Using LAMMPS 22 Jul 2025 with Tersoff, a series of runs is made to locate the share of C replaced by Si at which the transverse speed of sound of C (diamond) matches 12.95 km/s to within 0.40 km/s. Only the settings 0, 12.5, 50, 87.5 and 100 % are available for these runs.

The first run, at 12.5 %, gives 10.19 km/s. Since the result falls short of the target and one run alone cannot indicate the direction, a second run at 50 % is made. This gives 7.51 km/s. The change was in the wrong direction. A run on the opposite side, at 0 %, gives 12.75 km/s. This is within tolerance of the target, so the search ends here.